Choice of biaxial strain in the (0001) plane for a required minimum direct gap in WMoSe2S2 (P3m1)

We need the biaxial strain in the (0001) plane that brings the minimum direct gap of WMoSe2S2 (P3m1) to 1.70 eV, within 0.03 eV. Runs are made with rev-vdW-DF2 in CP2K. Results can be obtained only for -2.4, -1.2, 0, +1.2 and +2.4 %.

Start at 0 %. Result: 1.42 eV.

The value is below target. To find the direction, we run at -1.2 %. Result: 1.55 eV.

A linear estimate puts the target near -2.6 %. The run at -2.4 %, the nearest available, gives 1.69 eV.

This falls within the tolerance, and the search is done.